Here we search 12 crystals of space group Pm-3m for one with a Young's modulus of 341.58 GPa, accepting a deviation of 10.00 GPa. The calculations, made one candidate at a time, use PBE in GPAW 26.7.0.

The table below lists the volume per atom of each candidate, as known from earlier calculations.

```
candidate  volume per atom (Å³)
Sc3AlSi                   24.57
Sc3AlC                    18.30
Sc3InN                    17.79
TaMo3C4                   10.61
Fe4C                      10.81
Na4Br3Cl                  26.39
Ca3SbN                    23.14
Y4PN3                     16.87
Fe3SnC                    11.33
Sc3AlGe                   25.25
CsK3Cl4                   35.81
Ba4Se3S                   36.30
```

Among crystals of space group Pm-3m, a larger volume per atom has mostly gone together with a lower Young's modulus in earlier results. This helps us decide which candidate to try next. The first candidate is Sc3InN, with a calculated Young's modulus of 198.44 GPa. We are below the target, so we look for a smaller volume per atom. The choice falls on TaMo3C4, with 10.61 Å³, which gives 441.86 GPa. A linear estimate from the last two results suggests a volume per atom of roughly 13.57 Å³. Among those left, Fe3SnC is the nearest, at 11.33 Å³. Its result is 347.49 GPa. Its value matches the target of 341.58 GPa within the tolerance, so this crystal is the one we sought.